**Biaxial strain in the (0001) plane needed to reach a target strain normal to the plane in Al2GaInN4 (P3m1)**

For Al2GaInN4 (P3m1), the question is which biaxial strain in the (0001) plane gives a strain normal to the plane of 0.9 %, within 0.1 %. Calculations with PET-OMat-S+D3(BJ), run in UPET 0.3.1, are used to answer it. For this question, results exist at -2, -1, +1 and +2 % only.

A first calculation at +1 % yields −0.5 %.

Because a crystal that is stretched in a plane usually gets thinner across it, a result that is too low tells us which side to search on. The next run uses −1 % and gives 0.5 %.

From the last two runs, a linear estimate places the target at roughly −1.8 %. The next run is at −2 %, the closest available setting, and yields 0.9 %.

That result is close enough to the target of 0.9 %, and no further runs are needed.